Among 10 crystals that contain lithium, we looked for one with a density of 4.3 g/cm³, allowing 0.2 g/cm³, and evaluated the candidates one by one with PBEsol in GPAW. The mean atomic mass, already known for every candidate, is listed below.

```
candidate             mean atomic mass (u)
Li3NbS4 (P-43m)                         30
Li2Ge5 (P4/mbm)                         54
Na6LiAuS4 (C2/m)                        39
Li8Cd4Pd3Sn (Pm-3m)                     59
LiIn2Ru (Heusler)                       84
SrLi2Ta2Te7 (I4/mmm)                   113
LiIn (R-3m)                             61
LiAlSi (P4/nmm)                         21
LiMgSn (P6_3/mmc)                       50
NaLi3Cl4 (Pm-3m)                        23
```

Among crystals that contain lithium, a higher mean atomic mass has mostly gone with a higher density in earlier results, and this guides which candidate to try.

We started with LiAlSi, which gives 2.0 g/cm³. Too low, so a higher mean atomic mass was needed next. LiMgSn, with a mean atomic mass of 50 u, yields 3.9 g/cm³. Joining the last two results by a straight line suggests a mean atomic mass of roughly 56 u. The closest remaining candidate is Li2Ge5, at 54 u, which yields 5.4 g/cm³. Taken together, the results so far and the rule guiding the search place the wanted crystal at a mean atomic mass between 50 u and 54 u, but none of the remaining untried candidates falls in that range. The closest result was that of LiMgSn, at 3.9 g/cm³, so the search ends here after three runs without a match.